### Crystals that contain barium: selection by formation energy

The aim is to find which of 11 crystals that contain barium has a formation energy of −2.7853 eV/atom, within 0.1000 eV/atom. The formation energy is calculated with PBEsol in the unnamed code, one candidate at a time.

The following table summarizes the mean nearest-neighbour distance of the candidates, as obtained in earlier calculations.

```
candidate     structure  mean nearest-neighbour distance (Å)
BaTi2PbO6          Amm2                               2.0249
BaSrCu2S2F2        P4mm                               2.4291
Ba2ZrPbO6          I4/m                               2.2281
Ba2Ag2BiAs        P-6m2                               2.9917
Ba3Sc2O6         I4/mmm                               2.1951
BaZr2PbO6            Cm                               2.1499
Ba3Ga2O6         I4/mmm                               2.1472
Ba10Al10InSb       Pmm2                               3.1435
BaSrHfSnO6       P4/nmm                               2.2176
Ba2TaRuO6        P4/mmm                               2.1439
BaAuSi2Ge          I4mm                               2.6993
```

Earlier results for crystals that contain barium indicate that the mean nearest-neighbour distance and the formation energy mostly rise together. Candidates with a larger mean nearest-neighbour distance are therefore expected to have a higher formation energy. The first calculation is made for Ba3Ga2O6 and yields −2.3974 eV/atom. This is too high, so the next candidate should have a smaller mean nearest-neighbour distance: BaTi2PbO6, with 2.0249 Å. It gives −2.8014 eV/atom. That result is within the tolerance, so this is the crystal that was sought.